Among 13 crystals that contain oxygen, we seek one with a mean nearest-neighbour distance of 1.93 Å (within 0.03 Å). Candidates are calculated singly, with rSCAN in GPAW 26.7.0, until one meets this.

The mean atomic mass of each candidate is known already. The values are these:

| candidate | structure | mean atomic mass (u) |
|---|---|---|
| CuH4Cl2O2 | C2/m | 19 |
| LaTaO4 | P-4m2 | 64 |
| YGaO3 | cubic perovskite | 41 |
| MgH4Cl2O2 | C2/m | 15 |
| HfGeO4 | Cmmm | 53 |
| LaGaO3 | cubic perovskite | 51 |
| HfSnO4 | Cmmm | 60 |
| CoH4Cl2O2 | C2/m | 18 |
| Li7AgO4 | P-43m | 18 |
| Ag2O | Pn-3m | 77 |
| SrTiAl2O6 | R32 | 29 |
| SrAl2B2O7 | R32 | 23 |
| HfSeO | half-Heusler | 91 |

Within crystals that contain oxygen, earlier calculations suggest that a higher mean atomic mass usually comes with a larger mean nearest-neighbour distance. That tendency guides which candidate is tried next.

1. We start with SrAl2B2O7. Its mean nearest-neighbour distance is 1.55 Å.
2. As the result lies below the target, the next choice is LaGaO3, with a higher mean atomic mass of 51 u. It gives 2.11 Å.
3. The last two results, taken on a straight line, point to a mean atomic mass of about 42 u. We therefore take YGaO3, whose mean atomic mass of 41 u is nearest, and obtain 2.07 Å.
4. As the result lies above the target, the next choice is SrTiAl2O6, with a lower mean atomic mass of 29 u. It gives 1.91 Å.

The result fits the target, so this is the crystal in question. In all, four runs were made.